A target change in volume per atom among yttrium-doped crystals that contain oxygen

Which of these 12 yttrium-doped crystals that contain oxygen has a change in volume per atom of 3.15 %, give or take 0.20 %? We go through them one by one, computing the change in volume per atom with PBEsol in VASP.

Earlier calculations provide the distance to the site's neighbours for all of the candidates, collected in this table:

```
candidate,crystal structure,defect,mean distance to neighbours (Å)
ZrCdO3,R3c,"Y-doped, cell of 30 atoms",2.2442
MgZn2O3,P3m1,"Y-doped, cell of 36 atoms",2.1504
BaO2,I4/mmm,"Y-doped, cell of 24 atoms",2.5476
ZrNbO4,P-4m2,"Y-doped, cell of 24 atoms",2.2293
La2SO2,P-3m1,"Y-doped, cell of 30 atoms",2.2795
La2AlGaO6,I4/m,"Y-doped, cell of 40 atoms",2.6692
Sc2Si2O7,C2/m,"Y-doped, cell of 33 atoms",2.2748
ZrHfO4,Pc,"Y-doped, cell of 24 atoms",2.2602
Sc2TaNbO8,P2,"Y-doped, cell of 24 atoms",2.2330
MgZn3O4,P3m1,"Y-doped, cell of 32 atoms",2.1164
LaMg2TaO6,R-3,"Y-doped, cell of 40 atoms",2.2879
NaScSe2O6,Pnma,"Y-doped, cell of 40 atoms",2.2297
```

So, going by earlier results for yttrium-doped crystals that contain oxygen, a larger distance to the site's neighbours mostly means a smaller change in volume per atom, and that is how the candidate is chosen. The first candidate is Y-doped LaMg2TaO6, with a change in volume per atom of -1.44 %. Since that is too low, Y-doped MgZn3O4, with a smaller distance to the site's neighbours of 2.1164 Å, is next. Result: 3.59 %. The linear estimate from the last two results is a distance to the site's neighbours of about 2.1314 Å. Of those left, Y-doped MgZn2O3 is nearest, with 2.1504 Å, and it comes out at 3.05 %. That settles it: this crystal is the one we were looking for.